# Locating a crystal with a given volume per atom among crystals of space group Ama2

Which of 11 crystals of space group Ama2 has a volume per atom of 33.78 Å³, within 0.80 Å³? This is found by calculations with PBE in VASP 6.6.1, one candidate at a time.

The mean atomic mass is already known for each candidate. It is listed below.

<table>
<tr><th>candidate</th><th>mean atomic mass (u)</th></tr>
<tr><td>MgZnO2</td><td>30</td></tr>
<tr><td>GaInAg2Te4</td><td>114</td></tr>
<tr><td>WMo</td><td>140</td></tr>
<tr><td>AlGaIn2N4</td><td>48</td></tr>
<tr><td>SiC</td><td>20</td></tr>
<tr><td>Si2GeC</td><td>35</td></tr>
<tr><td>GaInAg2Se4</td><td>90</td></tr>
<tr><td>GaInAg2S4</td><td>66</td></tr>
<tr><td>Pr2Mn3Ge</td><td>87</td></tr>
<tr><td>MgZnCd2Te4</td><td>103</td></tr>
<tr><td>VCu2Sn</td><td>74</td></tr>
</table>

Earlier results are available for crystals of space group Ama2. They show that those with a higher mean atomic mass mostly have a larger volume per atom, and the candidates are chosen accordingly. The first choice is GaInAg2Se4, with a result of 27.67 Å³. Too low a value is found. Next comes GaInAg2Te4, whose mean atomic mass is higher, at 114 u. The result is 33.65 Å³. This is the crystal that was looked for, and the search ends.